We search 16 crystals of space group P2 for a band gap of 2.597 eV, allowing 0.200 eV. The candidates are calculated one after another with r2SCAN+rVV10, using VASP. These calculations use structures that had already been relaxed with r2SCAN.

The mean atomic mass of every candidate is already known and is listed below.

```
candidate     mean atomic mass (u)
SiGeSnO6                     35.05
ZrTaMoSi6                    59.63
ZrHfCoNi3Si4                 61.71
ZnCd5SeS5                    72.23
AlW3Mo4                     120.29
MgCdMo2O8                    38.05
Ge3SnO8                      38.72
HfGe2SnO8                    47.54
ZrTaWSi6                     69.39
CuAu3Sn2Sb2                 141.92
Hf2GeSnO8                    56.36
MgZnMo2O8                    34.13
ZrTaNbSi6                    59.29
TaNbIn2O8                    52.62
ZrSiGeO6                     31.99
Hf3SnO8                      65.18
```

For crystals of space group P2, earlier results show that mean atomic mass and band gap mostly move in opposite directions: a higher mean atomic mass usually means a smaller band gap. The choice follows from this. Our first choice is AlW3Mo4, and its band gap is 0.000 eV. This is too low, so the next candidate should have a lower mean atomic mass: ZrTaWSi6, with 69.39 u. It gives 0.000 eV. The result is below the target. We therefore turn to a crystal with a lower mean atomic mass, namely MgZnMo2O8 (34.13 u), and obtain 2.715 eV. This crystal meets the target of 2.597 eV within the tolerance, so it is the one we wanted.